Here is how I found the share of Na replaced by Li at which NaScNCl (R3m) has a lattice parameter a of 3.379 Å, to within 0.004 Å. All runs were done with PBEsol in the unnamed plane-wave code. Bear in mind that the calculations can be set up at 0, 33.3, 66.7 and 100 % and at no other settings.

To begin with I tried 33.3 %, which gave 3.349 Å.
Since the result was too low and one point alone gives no direction, I added a run at 66.7 %, which came out at 3.324 Å.
That step went the wrong way, so I tried 0 %, on the other side, which gave 3.378 Å.
Since this lies within the tolerance, the search was complete after three runs.